# Screening of crystals that contain cadmium by elastic constant C33

This section looks for an elastic constant C33 of 259 GPa, to within 8 GPa, among 16 crystals that contain cadmium. The elastic constant C33 of each candidate is computed separately with SevenNet-0 in SevenNet 0.13.0.

The table below lists the formation energy of each candidate from earlier calculations.

| candidate | structure | formation energy (eV/atom) |
|---|---|---|
| Cd4HgO5 | I4/m | -0.8708 |
| Cd5S4O | I-4m2 | -0.6851 |
| Cd2AsCl | P3m1 | -0.4461 |
| MgHfCdGeO6 | R3 | -2.3114 |
| ScAlCd4O7 | P6_3/mmc | -1.8272 |
| Mg2ZnCdO4 | R-3m | -1.9282 |
| MgZn5Cd2Te8 | P3m1 | -0.5319 |
| CdSiSbN | P3m1 | 0.0545 |
| Cd2SiGeO6 | R3 | -1.7295 |
| Cd2Pd | I4/mcm | -0.3224 |
| ZrHfCd2O6 | P4/mmm | -2.1785 |
| Mg6CdSn | P4/mmm | -0.0896 |
| Cd3BN3 | P4/mmm | 0.1299 |
| Al3GaCd4As4S4 | R3m | -0.5729 |
| Mg2Cd2TeSe3 | P3m1 | -0.8582 |
| MgCd5Se3S3 | P3m1 | -0.7513 |

Earlier results for crystals that contain cadmium show that those with a higher formation energy mostly have a lower elastic constant C33. This trend guides the choice of candidates.

1. A first calculation for Cd4HgO5 gives 174 GPa.
2. This is too low, so a crystal with a lower formation energy is next: Cd2SiGeO6, with a formation energy of -1.7295 eV/atom. It gives 210 GPa.
3. Being below the target, this calls for a lower formation energy. ZrHfCd2O6, at -2.1785 eV/atom, gives 286 GPa.
4. A straight line through the last two results puts the target at a formation energy of about -2.0190 eV/atom. Of the remaining candidates, Mg2ZnCdO4 comes nearest (-1.9282 eV/atom) and gives 263 GPa.

With a result inside the tolerance, this is the crystal sought, found after four runs.